It is to be found which of 12 crystals that contain indium reaches a density of states near the Fermi level of 0.465 states/eV per atom to within 0.020 states/eV per atom. For this, PBE calculations in VASP 6.6.1 are run on one candidate at a time. Below, the candidates are listed together with their mean nearest-neighbour distance, known from earlier calculations.

```
candidate	structure	mean nearest-neighbour distance (Å)
MnInO3	P6_3/mmc	2.0036
InBiSeO2	I4mm	2.4397
InAgAu2	P-6m2	2.9198
SrMnIn2	I4/mmm	3.1107
AlIn2Sb3	P-3m1	2.9651
In2Pt	antifluorite	2.8048
InB2Sb3	Imm2	2.3924
Al2In	I4/mmm	2.9127
InBAs2	P3m1	2.2957
Zr4AlInC2	P-6m2	2.5056
In2AuSn	P-3m1	2.9355
In2CoSn	P3m1	2.8120
```

The selection is guided by a trend seen in earlier results for crystals that contain indium: where the mean nearest-neighbour distance is larger, the density of states near the Fermi level is mostly higher as well.

1. A first calculation was made for In2Pt, giving 0.401 states/eV per atom.
2. To bring the result up, a candidate with a larger mean nearest-neighbour distance is needed. The next calculation is for InAgAu2, with a mean nearest-neighbour distance of 2.9198 Å, and gives 0.255 states/eV per atom.
3. Contrary to the rule of thumb, InAgAu2 gave a value further from the target, which shows that the mean nearest-neighbour distance does not decide the matter alone. The search was then continued. Since the result was too low, SrMnIn2 was chosen next for its larger mean nearest-neighbour distance of 3.1107 Å. A value of 0.770 states/eV per atom was obtained.
4. A linear estimate from the last two results places the target near a mean nearest-neighbour distance of 2.9976 Å. The closest remaining candidate is AlIn2Sb3, at 2.9651 Å, for which 0.623 states/eV per atom was obtained.
5. The last result lies above the target, which points to a crystal with a smaller mean nearest-neighbour distance. In2AuSn, at 2.9355 Å, produces 0.456 states/eV per atom.

This crystal is therefore taken to be the one sought, and the search is concluded after five runs.